Thickness of a film with (11-20) faces required for a target density of states near the Fermi level in NbMo2CN2 (P3m1)

Target: a density of states near the Fermi level of 0.576 states/eV per atom for NbMo2CN2 (P3m1), within 0.007 states/eV per atom. Parameter: thickness of a film with (11-20) faces. Method: r2SCAN in the unnamed plane-wave code. Structures were taken from a prior relaxation with PBE. Only the settings 4.4, 5.8, 7.3 and 8.8 Å can be run.

Run 1 at 7.3 Å gives 0.455 states/eV per atom. Too low. With a single point the direction is undetermined, so 8.8 Å is tried next and gives 0.396 states/eV per atom. Reversing the direction, a run at 4.4 Å gives 0.596 states/eV per atom. With the target between the values at 4.4 Å and 7.3 Å, the next setting is 5.8 Å. The result is 0.579 states/eV per atom. This meets the target of 0.576 states/eV per atom within the tolerance, and the search stops here.